Goal for NiCu3Ag2Sn2 (Pm): find the biaxial strain in the (100) plane at which its density reaches 9.33 g/cm³, within 0.01 g/cm³. We calculate this with PET-OMat-S in UPET 0.3.1. The available settings are limited to -3, -1.5, 0, +1.5 and +3 %, and the answer must be sought among these.

Run 1 at −1.5 % gives 9.28 g/cm³. With the value too low and knowing that stretching a crystal usually lowers its density, we step over to −3 %. That run gives 9.33 g/cm³. That matches 9.33 g/cm³ within the tolerance. Search finished.